The biaxial strain in the (0001) plane is varied for Ge (P6_3/mmc). The aim is a volume per atom of 22.06 Å³, with a tolerance of 0.07 Å³. UPET computes each run with PET-OMAD-S. We can run the calculation at -2, -1, 0, +1 and +2 %, and at no other setting.

First run: at 0 %, the value is 22.78 Å³. The value so far is too high. We know that stretching a crystal usually gives it more volume. The next setting is therefore -1 %. It gives 22.44 Å³.

The linear estimate from the last two runs is about -2.1 %. We run the nearest setting, -2 %. The result is 22.10 Å³. That lies within the tolerance. The search took three runs.